The task is to find a crystal with a mean nearest-neighbour distance of 2.085 Å, within 0.030 Å. There are 11 crystals of space group Amm2 to choose from. We calculate them one by one with PBE in VASP. For each candidate we already know the mean atomic mass:

| candidate | mean atomic mass (u) |
|---|---|
| MgHgO2 | 64.2 |
| BaZrGa2Pb2 | 130.4 |
| HfTi3S7O | 46.9 |
| Li4SiSnSb4 | 66.2 |
| CrCoB2 | 33.1 |
| WMoTeO9 | 45.9 |
| Al3GaAs3P | 50.8 |
| Fe8Te6SeS | 82.7 |
| CsHf2AlS5O | 69.3 |
| Si5SnC2 | 35.4 |
| Zr2HfAl3Ni3 | 68.7 |

Earlier results hold a useful hint for crystals of space group Amm2. Those with a higher mean atomic mass tend to have a larger mean nearest-neighbour distance. So the mean atomic mass guides the search.

We start with Zr2HfAl3Ni3. The result is 2.577 Å.

This is too high. So we pick a crystal with a lower mean atomic mass: CrCoB2, with 33.1 u. It gives 1.973 Å.

The straight line through the last two results reaches the target at a mean atomic mass of about 39.7 u, and Si5SnC2 (35.4 u) is closest among those left. It gives 2.071 Å.

So this is the crystal we were looking for.